Among 12 point defects in crystals that contain selenium, one with a change in volume per atom of 4.9 % (tolerance 0.2 %) is sought. Each candidate is calculated separately, MACE-MPA-0 in MACE 0.3.16. From earlier calculations, the distance to the site's neighbours of each candidate is known:

| candidate | crystal structure | defect | mean distance to neighbours (Å) |
|---|---|---|---|
| GaInCu2Se4 | I-4 | Si-doped, cell of 32 atoms | 2.37 |
| Zn2SeS | P3m1 | Cu-doped, +3% biaxial strain in the (0001) plane, cell of 36 atoms | 2.43 |
| Cd4Se3S | P3m1 | Bi-doped, cell of 32 atoms | 2.82 |
| Cd5TeSe4 | I-4m2 | 25% Bi | 2.94 |
| GeSnTeSe | R3m | Sb-doped, cell of 28 atoms | 2.78 |
| Sn4Se3S5 | R3m | 25% Sb | 2.68 |
| NaCuSe | P4/nmm | Co-doped, cell of 24 atoms | 2.53 |
| BeSe | zinc blende | S-doped, cell of 54 atoms | 2.16 |
| BeCdHgSe3 | P3m1 | Ga-doped, cell of 24 atoms | 2.67 |
| Ge2SnTe2Se | P3m1 | S-doped, cell of 24 atoms | 2.52 |
| Pd2Te2SeS | Pm | P-doped, cell of 24 atoms | 2.47 |
| Cd4TeSe2S | Pm | 12.5% As, +2.25% biaxial strain in the (010) plane | 2.61 |

Earlier results for point defects in crystals that contain selenium show that those with a larger distance to the site's neighbours mostly have a larger change in volume per atom. This guides the choice of the next candidate. Si-doped GaInCu2Se4 is calculated first and gives −0.5 %. The result is too low. Moving to a larger distance to the site's neighbours, Bi-doped Cd4Se3S at 2.82 Å gives 1.6 %. Below target. Next is Cd5TeSe4 with 25% Bi, with a larger distance to the site's neighbours of 2.94 Å: 4.9 %. The result is close enough to 4.9 %, and the search ends with this crystal.